At what share of Y replaced by Sc does the maximum zone-centre vibration frequency of YSb (rock salt) reach 212.85 cm⁻¹, within 2.00 cm⁻¹? Calculations with PET-OMAD-S in UPET 0.3.1 are used to answer this. The settings open to calculation are restricted to 0, 25, 50, 75 and 100 %.

The initial run is made at 25 % and gives 179.61 cm⁻¹. With the value too low and only one run available, the direction is unknown, and a second run at 50 % returns 194.55 cm⁻¹. From the last two runs, a linear estimate puts the target at about 81 %. At 75 %, the nearest setting to this, the result is 207.48 cm⁻¹. The last step went the right way but not far enough, so the next run is at 100 %, further on. It gives 213.64 cm⁻¹. That result lies within the tolerance, and the search is complete.